Search log for AlCu (P4/mmm): which biaxial strain in the (110) plane gives a mean nearest-neighbour distance of 2.5645 Å, with a tolerance of 0.0050 Å? Each point is a PBE calculation in the unnamed plane-wave code. We can run at -2, -1, 0, +1 and +2 %, with nothing in between.

Starting point 0 % yields 2.6072 Å. Current result is too high, and stretching a crystal usually moves its atoms apart. That points to -1 %, which comes out at 2.5812 Å. From the last two runs, a linear estimate gives roughly -1.6 %. The closest setting that can be run is -2 %, and it yields 2.5551 Å. Search ends without a match. The target of 2.5645 Å lies between the results for -2 % and -1 %, which are neighbouring settings, but neither is within tolerance. Closest is -2 % at 2.5551 Å. A straight line between the two results reaches the target at about -1.6 %.